Our search covers 14 crystals of space group P4/mmm. The target is a volume per atom of 10.8 Å³ with a tolerance of 0.3 Å³. Each step is one calculation with vdW-DF-cx in SIESTA. Each candidate comes with a known mean atomic mass, as listed here.

| candidate | mean atomic mass (u) |
|---|---|
| ScGaN2 | 35.67 |
| Sr2TiSnO6 | 43.78 |
| RbSr3AsSe2 | 83.03 |
| Ag6AuPd | 118.83 |
| Co2AgIr | 104.49 |
| Ba2HfPbO6 | 75.63 |
| Sc2AlInN4 | 35.97 |
| KScRu2O6 | 38.22 |
| TaW2Mo | 161.15 |
| Pt5SnPb | 185.90 |
| Ni2W3 | 133.78 |
| Fe6NiPt | 73.61 |
| Zr2CN | 52.12 |
| Cu4BN2Cl | 41.06 |

A trend from earlier results guides the choice. Among crystals of space group P4/mmm, those whose mean atomic mass is higher mostly have a volume per atom that is larger.

We begin with Sc2AlInN4. Its volume per atom comes out as 11.2 Å³.

That is too high, so next we pick a crystal with a lower mean atomic mass: ScGaN2, at 35.67 u. It gives 10.7 Å³.

The result lies within the tolerance, so we have found the crystal we wanted after two runs.